# Setting the mean nearest-neighbour distance of ZnSe (zinc blende) by variation of biaxial strain in the (001) plane

This entry records a search for the biaxial strain in the (001) plane at which ZnSe (zinc blende) has a mean nearest-neighbour distance of 2.5124 Å, to within 0.0006 Å. All runs use PBE in SIESTA. No settings other than -1, -0.5, 0, +0.5 and +1 % could be computed in this series.

The initial run at 0 % returned 2.5061 Å. Since the value so far is too low and stretching a crystal usually moves its atoms apart, the search continued with +0.5 %. This run gave 2.5092 Å. According to a linear estimate based on the last two runs, the target lies at about +1.02 %. The nearest possible setting is +1 %, and it gave 2.5121 Å. This result falls within the accepted tolerance around the target of 2.5124 Å. No further setting was tested.